This search concerned the biaxial strain in the (100) plane needed for FeCoB2 (Amm2) to reach a maximum atomic spin moment of 0.931 μB, within 0.010 μB. The maximum atomic spin moment was calculated with PBEsol, using VASP. Only the settings 0, +1, +2 and +3 % were available for the runs.

The first run, at 0 %, gave 0.850 μB. At the outermost setting the value was too low. This left the settings on one side only, and of these +2 % was taken next. It gave 0.999 μB. Drawing a straight line through the last two results placed the target near +1.1 %. The closest setting available was +1 %, and it gave 0.936 μB. Since this fell within the tolerance, the search stopped after three runs.